Biaxial strain in the (0001) plane as a control on the volume per atom of Al3Cu2 (P-3m1)

Calculations with r2SCAN in the unnamed code are used to determine the biaxial strain in the (0001) plane at which Al3Cu2 (P-3m1) has a volume per atom of 14.35 Å³, to within 0.04 Å³. No settings other than -1.6, -0.8, 0, +0.8 and +1.6 % were considered in the runs.

At +0.8 %, the initial run returns 14.74 Å³. The current value is too high, and the physics offers a clear guide here: stretching a crystal usually gives it more volume. Following this, the search turns to −0.8 %, where the value is 14.35 Å³. With the result now inside the tolerance, the search ends. It required two runs in all.